At what biaxial strain in the (10-10) plane does the strain normal to the plane of SrAuBi (P6_3/mmc) come to 0.96 %, within a tolerance of 0.10 %? Calculations with SevenNet-l3i5 in SevenNet are used to find out. Calculations for this entry are available only at -1, -0.5, +0.5 and +1 %.

The first run, at +1 %, gives -0.94 %. The value so far is too low, and since a crystal that is stretched in a plane usually gets thinner across it, the next setting to try is +0.5 %, which gives -0.47 %. A linear estimate from the last two results puts the target near -1.02 %, so the next run is at -1 %, the closest setting available, and gives 0.96 %. The result lies within the allowed deviation from the target, so the search ends after three runs.